The question is which of 10 films that contain lead has an electron affinity of 3.911 eV, within 0.030 eV. The electron affinity is calculated for one candidate at a time with PBEsol in VASP 6.6.1. The band gap values below come from earlier calculations, one for each candidate.

<table>
<tr><th>candidate</th><th>crystal structure</th><th>film</th><th>band gap (eV)</th></tr>
<tr><td>YAuPb(110)</td><td>half-Heusler</td><td>4.8 Å</td><td>0.384</td></tr>
<tr><td>Ba2SnPbO6(100)</td><td>–</td><td>9 Å, O at the surface</td><td>0.480</td></tr>
<tr><td>Pb3SeS2(001)</td><td>Immm</td><td>12.7 Å</td><td>0.901</td></tr>
<tr><td>PbCO3(010)</td><td>Pnma</td><td>7.7 Å</td><td>3.567</td></tr>
<tr><td>SnPbSe2(11-20)</td><td>R-3m</td><td>8.5 Å</td><td>0.780</td></tr>
<tr><td>GePb4Te4Se(11-20)</td><td>R3m</td><td>8.8 Å</td><td>0.755</td></tr>
<tr><td>Pb4TeSe2S(110)</td><td>P4mm</td><td>12.3 Å</td><td>0.714</td></tr>
<tr><td>Pb3TeSeS(100)</td><td>I4mm</td><td>6.5 Å</td><td>0.436</td></tr>
<tr><td>Pb5Te3Se2(11-20)</td><td>R-3m</td><td>8.9 Å</td><td>0.833</td></tr>
<tr><td>PbClF(100)</td><td>P4/nmm</td><td>10.2 Å</td><td>3.453</td></tr>
</table>

For films that contain lead, earlier results show that those with a larger band gap mostly have a smaller electron affinity. That helps decide which candidate to try next.

The first candidate, PbCO3(010), gives 3.280 eV.

This is too low. Going to a smaller band gap leads to PbClF(100), at 3.453 eV, which gives 2.926 eV.

For PbClF(100) the result moved away from the target, which shows that the band gap alone is not a reliable guide. Since the result is too low, I moved to a crystal with a smaller band gap, namely Pb5Te3Se2(11-20) (0.833 eV), which gives 3.911 eV.

So this is the one, and the search ends after three runs.